Which biaxial strain in the (0001) plane gives YGaN2 (P3m1) the wanted density

At which biaxial strain in the (0001) plane does the density of YGaN2 (P3m1) come to 5.21 g/cm³, within 0.01 g/cm³? This was answered with SevenNet-l3i5 calculations in SevenNet. Runs were possible only at -3, -2, -1 and 0 %.

The search started at 0 %, which gave 5.11 g/cm³. The last value came out too low. As stretching a crystal usually lowers its density, the appropriate side was clear, and -1 % produced 5.16 g/cm³. From a straight line through the last two points, the target lay at about -2.0 %. A run at the nearest available setting, -2 %, returned 5.21 g/cm³. The result fell inside the tolerance, so no further runs were made. The search took three runs.